Using PW91 in SIESTA 5.4.2, we searched for the thickness of a hydrogen-capped film with (10-10) faces giving an ionisation energy of 4.424 eV for SnC (wurtzite), to within 0.010 eV. Before these calculations, the crystal structures were relaxed with PBEsol. Runs were possible only at 6.1, 9.2, 12.3 and 15.4 Å.

A first run at 6.1 Å gave 4.608 eV. Because the first run, at an extreme setting, already gave a value that was too high, the search could only move in one direction. 12.3 Å came next and gave 4.431 eV. This was within the tolerance, and the search ended after two runs.